The biaxial strain in the (0001) plane that brings the minimum optical phonon frequency of ZrPCl (P3m1) to 129.74 cm⁻¹ ± 0.40 cm⁻¹ is sought, using PBE+D3(BJ) in VASP. Only the following settings are available for runs: -2.4, -1.2, 0, +1.2 and +2.4 %.

Starting at −1.2 % gives 134.29 cm⁻¹. This is too high, and one run does not show which direction lowers it. A second run at −2.4 % gives 136.05 cm⁻¹.

From a straight line through the last two points, the target lies near +1.9 %. At +2.4 %, the nearest setting, the result is 127.18 cm⁻¹. A linear estimate from the last two runs puts the target at about +1.0 %. The run at +1.2 %, the closest setting, gives 129.74 cm⁻¹. With this result inside the tolerance, the search ends. It took four runs.